The aim here is to find the biaxial strain in the (100) plane at which Bi2TeO2 (I4/mmm) has a volume per atom of 20.58 Å³, to within 0.03 Å³, using r2SCAN in VASP 6.6.1. The calculations are limited to a fixed set of settings, namely 0, +0.8, +1.6 and +2.4 %.

At 0 %, the starting point, the result is 20.39 Å³. So far the value is too low. Since stretching a crystal usually gives it more volume, the next run moves to the side that this points to, with +1.6 %, and gives 20.80 Å³. From a linear estimate based on the last two runs, the target lies at about +0.74 %. Running at +0.8 %, the nearest available setting, yields 20.59 Å³. That is within the tolerance, so the search stops here.